## Target minimum direct gap within sheets that contain gallium

Which of 8 sheets that contain gallium has a minimum direct gap of 2.79 eV within 0.06 eV? Minimum direct gap is calculated one candidate at a time with r2SCAN+D3(BJ)-ATM in the unnamed plane-wave code.

Earlier calculations give the mean nearest-neighbour distance of each candidate:

```
candidate                    form  mean nearest-neighbour distance (Å)
Li3AlGa2S6               2 layers                                2.318
GaInTeS       parallel, S over Ga                                2.588
Al2GaInTeSe3             4 layers                                2.491
GaSe                     3 layers                                2.445
GaS                      4 layers                                2.328
Ga2TeSe                  2 layers                                2.497
GaInTe2              single layer                                2.684
GaTeCl                   3 layers                                2.331
```

The search is guided by earlier results for sheets that contain gallium: where the mean nearest-neighbour distance is larger, the minimum direct gap is mostly smaller.

Ga2TeSe first. Its minimum direct gap comes out as 1.37 eV.

Since the target is undershot, the next candidate is Li3AlGa2S6, whose mean nearest-neighbour distance is smaller at 2.318 Å, and it returns 2.93 eV.

Linear estimate for mean nearest-neighbour distance: about 2.334 Å. Next GaTeCl, the nearest remaining at 2.331 Å: 2.76 eV.

Close enough to 2.79 eV, so this is the crystal sought.